Goal: a lattice parameter a of 4.4428 Å for ZrNbN2 (P4/mmm), within 0.0030 Å, by choice of share of Nb replaced by Ti. The runs are done with r2SCAN in the unnamed plane-wave code. The choice of settings is limited to 0, 33.3, 66.7 and 100 %.

The search begins at 66.7 %, with a result of 4.4543 Å.

This is too high, and one run does not show which way to go. A second run at 100 % gives 4.4433 Å.

The deviation from the target of 4.4428 Å is within the tolerance, so no further runs are needed.